## In-plane stress of GaNi4CuSe8 (F-43m) tuned by biaxial strain in the (110) plane

Task: find the biaxial strain in the (110) plane at which the in-plane stress of GaNi4CuSe8 (F-43m) reached 0.93 GPa, within 0.20 GPa. Calculations were run with MACE-MPA-0 in MACE. The runs were limited to -1.5, -0.75, +0.75 and +1.5 %. No other settings were possible.

The series began at -1.5 %, with a result of -1.81 GPa. Since the value was too low and more stretching needs more tensile stress, the setting was moved to -0.75 %. That run gave -0.89 GPa. Fitting a straight line to the last two runs gave about +0.73 %. The closest setting on hand, +0.75 %, was run next and gave 0.87 GPa. The result lay within the tolerance, so the search stopped there.